Among 11 crystals of three elements, we look for a refractive index of 2.364 within 0.040, computing each candidate with r2SCAN+D3(BJ)-ATM in the unnamed plane-wave code. Earlier calculations give the band gap for every candidate, as the following table shows.

| candidate | band gap (eV) |
|---|---|
| TeSeO6 (R-3) | 1.6 |
| ZnGeO3 (R-3) | 3.2 |
| KClO3 (R3m) | 5.5 |
| GaAlP2 (P3m1) | 1.8 |
| Ga2SbP (I-42d) | 1.3 |
| Au2BrCl (I4_1md) | 2.1 |
| RbScO2 (P6_3/mmc) | 1.6 |
| YAl3O6 (R3) | 5.9 |
| BaTiO3 (R3m) | 2.8 |
| TiSnO4 (I4_1md) | 2.2 |
| Ge3SnS8 (I-42m) | 1.4 |

Among crystals of three elements, a larger band gap has mostly gone together with a lower refractive index in earlier results, and the search makes use of this. Candidate one is TeSeO6, which yields 2.309. Since the result is too low, we go to a smaller band gap: Ge3SnS8, at 1.4 eV, gives 2.363. The result lies within the tolerance. We take this crystal as the answer and end the search.